**Selecting from crystals of space group P4/mmm by density**

This search identifies, among 12 crystals of space group P4/mmm, a crystal whose density equals 2.850 g/cm³ within 0.500 g/cm³, calculating one candidate at a time (PBEsol+D3(BJ)+ATM, GPAW 26.7.0). For guidance, the mean atomic mass of each candidate is listed:

```
candidate	mean atomic mass (u)
MgSi	26.20
MgCdS2	50.21
NbRh	97.91
CuAu	130.26
TaRu	141.01
Al2Cu	39.17
NiPt	126.89
CuCl2	44.82
Ta2CN	96.98
ZrTiN2	41.78
AlNi	42.84
FeSi2	37.34
```

Guided by earlier results, in which crystals of space group P4/mmm with a higher mean atomic mass mostly show a higher density, the search proceeds accordingly.

1. For ZrTiN2, the first candidate, the density is 6.638 g/cm³.
2. The value is too high. MgSi, with a lower mean atomic mass (26.20 u), gives 2.672 g/cm³.

This crystal meets the target of 2.850 g/cm³, ending the search after two runs.